For GeSe (rock salt), we look for the pressure that gives a lattice parameter a of 5.47 Å within 0.01 Å. The lattice parameter a is calculated with LDA, using the unnamed plane-wave code. Runs can be done at 0, 0.5, 1 and 2 GPa, and at no other setting.

We start at 0.5 GPa. The result is 5.50 Å.

The next run uses 2 GPa and gives 5.47 Å. This choice follows from two facts: the value so far is too high, and pressure usually shortens the lattice parameters. No further runs are needed, because this value is within the tolerance. In total, the search took two runs.